### Tuning the volume per atom of Al2CoCu (P4/mmm) by strain along [001] under uniaxial stress

The task is to determine the strain along [001] under uniaxial stress that brings the volume per atom of Al2CoCu (P4/mmm) to 12.366 Å³, allowing a deviation of 0.009 Å³. Each run is a MACE-MPA-0 calculation in MACE. Consider only -3, -1.5, 0, +1.5 and +3 %, since runs at any other setting are not possible here.

A first calculation at 0 % gives 12.273 Å³. The current result is too low. It is known that stretching a crystal usually gives it more volume. The search therefore moves to +1.5 %, which gives 12.317 Å³. Drawing a straight line through the last two results puts the target near +3.2 %. The closest setting available is +3 %. It gives 12.361 Å³. The result is within the tolerance of the target value, so no further run is needed. The search took three runs.